To find the biaxial strain in the (11-20) plane at which Y (hcp) has a density of 4.470 g/cm³ (within 0.009 g/cm³), I ran a series of MACE-MPA-0 calculations with MACE 0.3.16. The choice is restricted to -1.5, -0.75, 0, +0.75 and +1.5 %, since those are the only settings at which runs can be made.

The first run, at 0 %, gives 4.551 g/cm³. Because stretching a crystal usually lowers its density, a result that is too high points toward +1.5 %. Running that setting gives 4.464 g/cm³. This is close enough to the target of 4.470 g/cm³, and the search ends after two runs.